Here is our question. Which of 11 crystals of three elements has a transverse speed of sound of 2.025 km/s, within 0.060 km/s? We calculate the transverse speed of sound for one candidate at a time, using PBEsol in VASP 6.6.1. Here is a table of the volume per atom for all candidates. The values come from earlier calculations.

\begin{tabular}{lr}
\hline
candidate & volume per atom (Å³) \\
\hline
Sc2AgAu (Heusler) & 19.075 \\
NbIrRu2 (P4/mmm) & 14.380 \\
CaAl2S4 (I-4) & 22.004 \\
Ca4Se3O (Pm-3m) & 22.967 \\
MnZn2Au (P4/mmm) & 14.086 \\
Ta4NiPt (I422) & 16.278 \\
In3SbAs2 (P3m1) & 30.347 \\
Ti2NCl (P-3m1) & 12.495 \\
TiCo2Sn (Heusler) & 13.525 \\
MgHg3Te4 (P-43m) & 34.329 \\
NiPt2Ru (P4/mmm) & 13.521 \\
\hline
\end{tabular}

Here is a useful pattern from earlier results. Among crystals of three elements, the transverse speed of sound is mostly lower when the volume per atom is larger. This guides the search.

The first candidate is Ta4NiPt. Its transverse speed of sound comes out as 2.442 km/s. This result is too high. So we pick a crystal with a larger volume per atom. We choose Sc2AgAu, whose volume per atom is 19.075 Å³. It gives 2.094 km/s. By a straight line through the last two points, the target lies near 19.630 Å³ in volume per atom. CaAl2S4 (22.004 Å³) is nearest and gives 2.792 km/s. The result for CaAl2S4 is a surprise. It lies further from the target, although the volume per atom suggested otherwise. The volume per atom is not the only factor. The search continues. Since the result is too high, In3SbAs2 is chosen next for its larger volume per atom (30.347 Å³). Its calculation yields 2.040 km/s. This crystal is the one we wanted. The search ends after four runs.